Volume per atom of SiC (Pmm2) as a function of biaxial strain in the (010) plane

Which biaxial strain in the (010) plane gives SiC (Pmm2) a volume per atom of 11.00 Å³ within 0.03 Å³? Calculations with r2SCAN in VASP answer this. Runs are restricted to -1.2, 0, +1.2 and +2.4 %, with no intermediate settings possible.

The search begins at −1.2 %, with a result of 10.43 Å³. The search moves to 0 %, because the value is too low and stretching a crystal usually gives it more volume. The result there is 10.62 Å³. A straight line through the last two runs reaches the target at about +2.4 %. The nearest available setting is +2.4 %, which gives 10.98 Å³. With the result this close to 11.00 Å³, within the tolerance, no further runs are needed. The search took three runs.

The runs, in the order in which they were made:

| strain (%) | volume per atom (Å³) |
|---|---|
| −1.2 | 10.43 |
| 0 | 10.62 |
| 2.4 | 10.98 |